We want to find the pressure at which MoB2 (P6/mmm) has a Fermi velocity of 6.541 ×10⁵ m/s, allowing a tolerance of 0.020 ×10⁵ m/s. The calculations use PBEsol in VASP 6.6.1. The calculations are restricted to the following settings: 0, 5, 10, 15 and 20 GPa.

The initial setting is 5 GPa, and it gives 6.644 ×10⁵ m/s. The first value is too high. A run at 0 GPa is needed to establish the direction, and it gives 6.536 ×10⁵ m/s. The search is therefore complete after two runs. If the runs are interpolated, 6.541 ×10⁵ m/s itself corresponds to roughly 0.23 GPa.